Finding the pressure that gives Pb2TeSe (R-3m) the wanted minimum optical phonon frequency

To find the pressure that brings the minimum optical phonon frequency of Pb2TeSe (R-3m) to 50.2 cm⁻¹, within a tolerance of 0.8 cm⁻¹, a sequence of PBEsol calculations was run with Quantum ESPRESSO 7.5. Because runs can be performed only at 0, 0.5, 1 and 2 GPa, the discussion that follows is confined to these settings.

At 2 GPa, the initial calculation yields 61.4 cm⁻¹. A value that is too high at the very end of the range leaves only the settings on one side to be tried, and the search accordingly moved to 0.5 GPa, where the result was 50.7 cm⁻¹. The search is complete after two runs: 0.5 GPa gives 50.7 cm⁻¹, which meets the target.